Among 9 crystals with the zinc-blende structure, I searched for the one whose band gap is 1.84 eV, with a tolerance of 0.07 eV. I calculated the band gap for each candidate in turn using LDA in CP2K. The crystal structures used here had already been relaxed with r2SCAN. Before calculating anything, I listed the known mean atomic mass of every candidate.

| candidate | mean atomic mass (u) |
|---|---|
| ZnS | 49 |
| GaAs | 72 |
| GaP | 50 |
| ZnO | 41 |
| InP | 73 |
| InAs | 95 |
| AlN | 20 |
| GaSb | 96 |
| SiC | 20 |

I chose the next candidate based on earlier results for crystals with the zinc-blende structure, where a higher mean atomic mass usually comes with a smaller band gap. The first candidate I calculated was InAs, and its band gap came out as 0.00 eV. This was too low, so I chose a crystal with a lower mean atomic mass next: ZnS, whose mean atomic mass is 49 u. It gave 1.86 eV. This crystal is the one I was looking for, so the search ended there.